### Target volume per atom for Cd3HgSe2S2 (P3m1): search over biaxial strain in the (0001) plane

This search targets a volume per atom of 26.645 Å³, within 0.050 Å³, for Cd3HgSe2S2 (P3m1), varying the biaxial strain in the (0001) plane. All runs use Stillinger-Weber in LAMMPS 22 Jul 2025. Calculations are available only at the following settings: 0, +1, +2 and +3 %.

The first run, at +2 %, gives 27.003 Å³. It is known that stretching a crystal usually gives it more volume. As the value was too high, the search moved to +1 %, and the result was 26.648 Å³. This meets the target within the tolerance. In total, two runs were needed.